Calculations with PBEsol in SIESTA are made, candidate by candidate, to find which of 16 crystals of space group R-3m reaches a formation energy of -2.01 eV/atom within 0.08 eV/atom. The table below lists the volume per atom of each candidate, taken from earlier calculations.

```
candidate  volume per atom (Å³)
ScMn3S4                   16.18
TiRuBi2O6                 12.30
W4Mo                      15.72
Zr5CN4                    12.07
Nb2CO                     11.30
Hf6TiC7                   11.96
Zr2HfWI12                 44.12
Au2IO3                    16.94
YCuO2                     15.16
TaWSi2                    16.06
Zr2Nb2C3N                 11.75
Hg2TeSe                   24.96
TaMoSi2                   15.97
Ti5CN4                     9.47
Ta2N                      13.19
AlCu                      13.31
```

Among crystals of space group R-3m, a larger volume per atom has mostly gone with a higher formation energy in earlier results. The choice of candidate is guided by this.

A value of 0.07 eV/atom is calculated for the first candidate, TaMoSi2.

A smaller volume per atom is sought because the last value is too high. The candidate Ti5CN4 (9.47 Å³) is taken and gives -1.98 eV/atom.

This is the crystal that was looked for. The search is concluded after two runs.